We search 13 crystals that contain oxygen for a shear modulus of 20.90 GPa, within 5.00 GPa, and calculate the shear modulus for one candidate at a time with PET-MAD-S 1.6 in UPET. Earlier calculations supply the volume per atom for all candidates, and I list them here.

```
candidate,structure,volume per atom (Å³)
RuWO4,P-42_1m,10.89
LaLuV2O8,I-4m2,13.95
MoTe2O9,Cmmm,14.65
HfWSiGeO8,P-1,10.12
BiO2,fluorite,13.57
Co2NiPbO4,P2/m,10.84
NaInW2O8,I-4,11.97
AlInCu2W4O16,C2,11.10
AlPO4,I-4,15.47
NaBO2,I-42d,8.43
SiGeSn2O8,C2/m,10.27
HfGeO4,I4_1/a,10.31
Cr2CO,P-6m2,8.36
```

The choice follows a trend from earlier results. In crystals that contain oxygen, the shear modulus is mostly lower when the volume per atom is larger.

Our first calculation treats HfWSiGeO8 and gives a shear modulus of 151.69 GPa.

This is above the target, so we pick a crystal with a larger volume per atom next: AlPO4, with a volume per atom of 15.47 Å³. It gives 24.58 GPa.

The search stops here, after two runs, because this crystal meets the target closely enough.